Among 8 cadmium-doped crystals, one with a gap between filled and empty levels of 1.8 eV, within 0.1 eV, is sought. Candidates are calculated one at a time with r2SCAN+D3(BJ) in the unnamed plane-wave code.

For each candidate, the change in volume per atom is known from earlier calculations:

```json
[
  {"candidate": "ZnS", "crystal structure": "P6_3mc", "defect": "Cd-doped, cell of 48 atoms", "change in volume (%)": 1.1},
  {"candidate": "ZnWO4", "crystal structure": "P2/c", "defect": "Cd-doped, cell of 24 atoms", "change in volume (%)": 3.7},
  {"candidate": "GaIn2Se3", "crystal structure": "P1", "defect": "Cd-doped, cell of 36 atoms", "change in volume (%)": 0.2},
  {"candidate": "Zn2In2S5", "crystal structure": "R3m", "defect": "Cd-doped, cell of 36 atoms", "change in volume (%)": 1.2},
  {"candidate": "GaIn3AsP3", "crystal structure": "Cm", "defect": "Cd-doped, cell of 32 atoms", "change in volume (%)": -0.2},
  {"candidate": "VAg3Te4", "crystal structure": "P-43m", "defect": "Cd-doped, cell of 32 atoms", "change in volume (%)": 1.4},
  {"candidate": "Al8Se5S3", "crystal structure": "P3m1", "defect": "Cd-doped, cell of 48 atoms", "change in volume (%)": 0.5},
  {"candidate": "InS", "crystal structure": "Pnnm", "defect": "Cd-doped, cell of 32 atoms", "change in volume (%)": -3.1}
]
```

The choice is guided by earlier results for cadmium-doped crystals: where the change in volume per atom is larger, the gap between filled and empty levels is mostly larger as well.

The search starts with Cd-doped InS: 0.0 eV. Too low. Moving to a larger change in volume per atom, the next candidate is Cd-doped GaIn3AsP3 (-0.2 %), which yields 0.0 eV. The value is too low, so Cd-doped VAg3Te4 is tried next for its larger change in volume per atom of 1.4 %. It gives 0.1 eV. That is too low, so a crystal with a larger change in volume per atom comes next: Cd-doped ZnWO4, with 3.7 %. It gives 3.4 eV. For a target of 1.8 eV, the search rule and the results so far narrow the change in volume per atom to between 1.4 % and 3.7 %. No untried candidate lies in this interval, so the search stops here. The closest result remains 3.4 eV, for Cd-doped ZnWO4.